Search over strain along [1-100] under uniaxial stress for a target volume per atom of LiC12 (P6/mmm)

For LiC12 (P6/mmm), the strain along [1-100] under uniaxial stress was sought at which the volume per atom equalled 8.52 Å³ to within 0.01 Å³. The volume per atom was calculated with GFN1-xTB using tblite. Runs were possible only at the following settings: -1.2, 0, +1.2 and +2.4 %.

The search began at +1.2 %, where the result was 8.58 Å³.
The current value was too high, and because stretching a crystal usually gives it more volume, the search turned to the side this implied. At -1.2 % the result was 8.45 Å³.
The last two results, joined by a straight line, pointed to roughly +0.1 %. Since 0 % was the nearest available setting, the run was made there, giving 8.52 Å³.
The run at 0 % gave 8.52 Å³, which met the target of 8.52 Å³, so the search concluded after three runs.